# Dependence of the minimum direct gap of BaSrCaMgSi2O8 (P3m1) on the strain along [0001] under uniaxial stress and search for a target value

The aim is to identify the strain along [0001] under uniaxial stress for which the minimum direct gap of BaSrCaMgSi2O8 (P3m1) equals 7.348 eV to within 0.010 eV. This is addressed by calculations with GPAW at the PBE0@PBE level. The structures used here were obtained from a previous relaxation with PBE. Runs are possible at -3, -1.5, 0, +1.5 and +3 % only, and no other settings were considered.

The first calculation, at 0 %, gives 7.231 eV. As the value is too low and one run gives no indication of the direction to take, the calculation is repeated at +3 %, yielding 7.081 eV. Assuming a linear dependence between the last two points, the target would be reached at about -2.3 %. At -3 %, the nearest setting available, 7.343 eV is obtained. This result meets the target within the tolerance. The search was accordingly concluded, three runs having been made in all.